The heat capacity at 300 K of MgS (rock salt) is to be brought to 23.83 J/(K·mol of atoms), within 0.05 J/(K·mol of atoms), by adjusting the share of S replaced by Se. Each run is a PET-OMAD-S calculation in UPET 0.3.1. Only the settings 0, 50, 75 and 100 % may be used for the runs.

The search begins at 100 %, which gives 24.37 J/(K·mol of atoms). At the extreme setting used first, the value was too high. This leaves only the settings on one side to be tried. The run at 50 % gives 23.86 J/(K·mol of atoms). The result meets the target within the tolerance, and the search stops here, after two runs.